Among 9 crystals of space group Fm-3m, one with a formation energy of −1.56 eV/atom within 0.10 eV/atom is sought. Each candidate is calculated separately using SevenNet-l3i5+D3(BJ) in SevenNet.

From earlier calculations, the mean nearest-neighbour distance of each candidate is known. The values are given in the following table.

```
candidate,mean nearest-neighbour distance (Å)
Na3Bi,3.229
Ba2LaSbO6,2.254
Ba2HfTiO6,2.188
Na6AgAuO2,2.485
Ba2TiPbO6,2.192
Cs2NaScF6,2.301
Rb2KAlF6,2.157
Ba2ZrSnO6,2.264
Cs2NaLaBr6,3.111
```

For crystals of space group Fm-3m, earlier results indicate that the formation energy is mostly higher when the mean nearest-neighbour distance is larger. This rule guided the next choice.

The first candidate is Ba2HfTiO6, with a formation energy of −3.33 eV/atom. The result is too low, so a crystal with a larger mean nearest-neighbour distance is chosen next: Cs2NaLaBr6, with 3.111 Å. It gives −2.09 eV/atom. Too low a value calls for a larger mean nearest-neighbour distance. The next candidate, Na3Bi with 3.229 Å, gives −0.42 eV/atom. Based on the results and the rule used to guide the search, the crystal sought should have a mean nearest-neighbour distance between 3.111 Å and 3.229 Å. None of the remaining candidates falls within these limits, so the search was stopped. The nearest value came from Cs2NaLaBr6 (−2.09 eV/atom).